Out of 15 crystals that contain copper, which one has a mean nearest-neighbour distance of 2.52 Å, to within 0.03 Å? I calculated the candidates one by one with PBEsol in VASP 6.6.1.

Each candidate's mean atomic mass is known beforehand and shown below.

<table>
<tr><th>candidate</th><th>structure</th><th>mean atomic mass (u)</th></tr>
<tr><td>CaHfCu10</td><td>P6/mmm</td><td>71</td></tr>
<tr><td>Ni2Cu3AgSn2</td><td>Pmm2</td><td>82</td></tr>
<tr><td>In3Cu5O4</td><td>C2/m</td><td>61</td></tr>
<tr><td>LiCo2CuO8</td><td>Immm</td><td>26</td></tr>
<tr><td>ZnCu2SnSe2S2</td><td>Fmm2</td><td>67</td></tr>
<tr><td>Ga5CuSe8</td><td>P-42m</td><td>75</td></tr>
<tr><td>CuAu2Sn3</td><td>P6_3/mmc</td><td>136</td></tr>
<tr><td>Cu3Sn</td><td>P6_3/mmc</td><td>77</td></tr>
<tr><td>TaAlCu</td><td>Imma</td><td>90</td></tr>
<tr><td>InCu7O4</td><td>C2/m</td><td>52</td></tr>
<tr><td>Y2CuIr</td><td>P4/mmm</td><td>108</td></tr>
<tr><td>CsTiCuN2</td><td>P-4m2</td><td>54</td></tr>
<tr><td>Sc2CuSnN4</td><td>P-6m2</td><td>41</td></tr>
<tr><td>CoCuPt</td><td>P3m1</td><td>106</td></tr>
<tr><td>MgZn2CuO4</td><td>Pm</td><td>35</td></tr>
</table>

Among crystals that contain copper, the earlier results show a trend: a higher mean atomic mass mostly comes with a larger mean nearest-neighbour distance. This tells us where to look.

The first candidate, Y2CuIr, gives 2.94 Å. Too high, so the next choice is CaHfCu10, whose mean atomic mass is lower at 71 u. The result is 2.51 Å. With this result the crystal counts as a match for 2.52 Å, and no further candidates need to be checked.